**Searching films with (11-20) faces for a wanted ionisation energy**

Which of 10 films with (11-20) faces has an ionisation energy of 6.057 eV, within 0.060 eV? We calculate the ionisation energy for one candidate at a time. Each run uses HSE06 in VASP 6.6.1. These calculations start from structures relaxed with PBEsol. We start from known values. The table shows the band gap of each candidate, taken from earlier calculations.

| candidate | crystal structure | film | band gap (eV) |
|---|---|---|---|
| Si3Ge(11-20) | P3m1 | 3.9 Å, H-capped | 3.7 |
| Al2GaP3(11-20) | P3m1 | 3.9 Å | 2.9 |
| Ga2InAs2P(11-20) | P3m1 | 6.1 Å | 1.0 |
| Mg3Hg2SeS4(11-20) | R3m | 6.2 Å | 2.6 |
| BaNiO3(11-20) | P6_3mc | 5.6 Å | 3.0 |
| Sc3C2F(11-20) | P-3m1 | 6.6 Å | 1.4 |
| BiP(11-20) | R3m | 12.2 Å | 0.5 |
| AlGaInSb3(11-20) | P3m1 | 4.4 Å | 1.8 |
| GaAs(11-20) | wurtzite | 10.0 Å | 1.9 |
| Al2PN(11-20) | R3m | 3.5 Å | 3.6 |

We know something about films with (11-20) faces from earlier results. Their band gap and ionisation energy mostly rise together. So a candidate with a larger band gap likely has a higher ionisation energy. First comes Sc3C2F(11-20). The calculated ionisation energy is 3.558 eV. We are below the target. Next is Si3Ge(11-20), with a larger band gap of 3.7 eV. Its result is 6.061 eV. The tolerance is met. We have found the crystal we were looking for.